Using PBE in SIESTA, runs at several settings of pressure are made until the lattice parameter a of MgAgAuSn (F-43m) lies within 0.006 Å of 6.811 Å. At settings other than 0, 1.5, 3 and 4.5 GPa, no runs are possible.

Run one is made at 0 GPa and gives 6.854 Å. The value so far is too high. Since pressure usually shortens the lattice parameters, the next setting is 1.5 GPa, which gives 6.813 Å. Here the result meets the target of 6.811 Å within the tolerance, and the search is finished.